### Searching films that contain oxygen for a chosen electron affinity

This search goes through 9 films that contain oxygen, calculating one electron affinity at a time with PBE+D3 in SIESTA, until one comes within 0.1 eV of 5.0 eV. The structures used here come from an earlier relaxation with PBEsol, not with the method of the present calculations.

The table below collects the band gap of the candidates, taken from earlier calculations.

<table>
<tr><th>candidate</th><th>crystal structure</th><th>film</th><th>band gap (eV)</th></tr>
<tr><td>LaBO3(010)</td><td>Pnma</td><td>7.6 Å</td><td>3.654</td></tr>
<tr><td>LuPO4(110)</td><td>I4_1/amd</td><td>4.8 Å</td><td>4.357</td></tr>
<tr><td>AlInCdO4(11-20)</td><td>R3m</td><td>5.0 Å</td><td>0.993</td></tr>
<tr><td>SbPO4(010)</td><td>P2_1/m</td><td>14.6 Å</td><td>3.634</td></tr>
<tr><td>CdO(100)</td><td>P4_2/mnm</td><td>9.2 Å</td><td>0.469</td></tr>
<tr><td>Li2ZnGeO4(010)</td><td>C2/m</td><td>4.4 Å</td><td>1.625</td></tr>
<tr><td>AlInO3(10-10)</td><td>P6_3/mmc</td><td>8.5 Å</td><td>1.409</td></tr>
<tr><td>Ga2O3(100)</td><td>C2/m</td><td>11.9 Å</td><td>2.193</td></tr>
<tr><td>NaLaO2(11-20)</td><td>R-3m</td><td>5.5 Å</td><td>2.049</td></tr>
</table>

We can narrow the search with a trend seen in earlier results for films that contain oxygen: those with a larger band gap mostly have a smaller electron affinity.

We begin with Li2ZnGeO4(010). Its electron affinity comes out as 3.6 eV. Too low. The next choice is AlInCdO4(11-20), with a smaller band gap of 0.993 eV, and it yields 4.6 eV. The linear estimate from the last two results is a band gap of about 0.740 eV. The closest remaining candidate is CdO(100), with 0.469 eV, and it yields 5.1 eV. With a result this close to 5.0 eV, this crystal is the answer, found after three runs.